Among 14 films that contain tin, one is sought whose ionisation energy lies within 0.100 eV of 5.096 eV. Candidates are calculated one after the other, using HSE06@PBE in GPAW 26.7.0. Structures were relaxed beforehand with r2SCAN.

The band gaps of the candidates come from earlier calculations. They are as follows.

| candidate | crystal structure | film | band gap (eV) |
|---|---|---|---|
| Rb2SnBr6(111) | Fm-3m | 18.4 Å | 2.466 |
| Mg2SnS3(10-10) | P-3m1 | 9.8 Å | 1.599 |
| GeSnN2(010) | Ima2 | 7.7 Å | 1.879 |
| SnS2(110) | I-42d | 7.8 Å | 2.733 |
| SnPb2Te2Se(11-20) | P-3m1 | 8.9 Å | 1.169 |
| BeCdSn2P4(100) | I-4 | 11.3 Å | 1.494 |
| HfSnO4(110) | I4_1md | 7.2 Å | 3.998 |
| Si3Sn(100) | Pmn2_1 | 10.1 Å, H-capped | 1.575 |
| Cs2SnBr6(111) | Fm-3m | 18.7 Å | 2.609 |
| SiSn(11-20) | wurtzite | 8.5 Å, H-capped | 2.069 |
| SnSeS(110) | Imma | 10.6 Å | 1.363 |
| SnC(110) | zinc blende | 5.4 Å, H-capped | 3.059 |
| Si3Ge2Sn(11-20) | P3m1 | 8.1 Å, H-capped | 1.798 |
| ZnSn2O3(100) | C2/m | 8.9 Å | 2.743 |

Earlier results for films that contain tin show that a larger band gap mostly goes with a higher ionisation energy. This guides the choice of candidates.

The first run is for Si3Sn(100). Its ionisation energy is 4.937 eV. Below the target. The search turns to Mg2SnS3(10-10), whose band gap is 1.599 eV, a larger value. Its result is 4.643 eV. Mg2SnS3(10-10) did not behave as the rule of thumb expects. Its result went further from the target. So the band gap alone does not decide. Since the result was below the target, I moved to a larger band gap and tried GeSnN2(010) (1.879 eV), which gave 4.920 eV. The last two points, joined by a straight line, reach the target near a band gap of 2.057 eV. SiSn(11-20) is the nearest candidate left (2.069 eV). It gives 5.073 eV. The search ends with this crystal, after four runs. Its result is within the tolerance.